The minimum direct gap of MgSiO3 (R-3) was to be brought to 5.50 eV, within 0.07 eV, by choice of the biaxial strain in the (0001) plane. The runs used PBE in ABINIT. Only the settings -3, -1.5, 0, +1.5 and +3 % were available for the runs.

The first run, at +3 %, gave 5.08 eV.

After the first run at an extreme setting gave a value that was too low, the search was limited to settings on one side. The result for 0 % was 6.00 eV.

A linear estimate from the last two runs put the target at about +1.6 %. The run was made at +1.5 %, the nearest available, and gave 5.54 eV.

This was within the tolerance, and the search ended after three runs.